We look among 10 crystals that contain barium for one whose Fermi velocity equals 4.8 ×10⁵ m/s to within 0.1 ×10⁵ m/s. Each candidate in turn receives a PBE calculation in GPAW. Before these calculations, we relax the crystal structures with PBEsol. For every candidate the mean atomic mass is already known. The table gives it.

```json
[
  {"candidate": "BaMnCu2 (P4/mmm)", "mean atomic mass (u)": 79.84},
  {"candidate": "BaMnAu2 (P4/mmm)", "mean atomic mass (u)": 146.55},
  {"candidate": "BaHfPCl (R3m)", "mean atomic mass (u)": 95.56},
  {"candidate": "BaSr (Cmmm)", "mean atomic mass (u)": 112.48},
  {"candidate": "BaAg2Pb (R-3m)", "mean atomic mass (u)": 140.07},
  {"candidate": "BaZrPCl (R3m)", "mean atomic mass (u)": 73.74},
  {"candidate": "BaPb (Cmcm)", "mean atomic mass (u)": 172.26},
  {"candidate": "BaSi (Cmcm)", "mean atomic mass (u)": 82.71},
  {"candidate": "BaMnPd2 (P4/mmm)", "mean atomic mass (u)": 101.28},
  {"candidate": "BaGeCO (R3m)", "mean atomic mass (u)": 59.49}
]
```

Among crystals that contain barium, a higher mean atomic mass mostly goes with a higher Fermi velocity, as earlier results show. The search uses this relation to choose its candidates.

We take BaSr first and obtain a Fermi velocity of 3.3 ×10⁵ m/s. Since the result falls short of the target, the next candidate has a higher mean atomic mass. We take BaMnAu2 (146.55 u) and find 4.8 ×10⁵ m/s. This is the crystal the search looks for, and the search ends after two runs.